We determine at what biaxial strain in the (0001) plane the mean nearest-neighbour distance of MoN (P6_3mc) comes to 2.1317 Å within a tolerance of 0.0007 Å. The calculations are carried out with LDA in VASP 6.6.1. Only the settings -2, -1, 0, +1 and +2 % are admissible in the runs, which means that the search proceeds over these values alone.

A first calculation at 0 % gives a value of 2.1244 Å. As the current result is too low and stretching a crystal usually moves its atoms apart, the search continues on the side this indicates, with +1 %. That run gives 2.1284 Å.

Fitting a straight line to the last two results suggests a setting of about +1.8 %. The run at +2 %, which is closest to this estimate, gives 2.1321 Å. That is close enough to the target, so the search stops at this point, having taken three runs.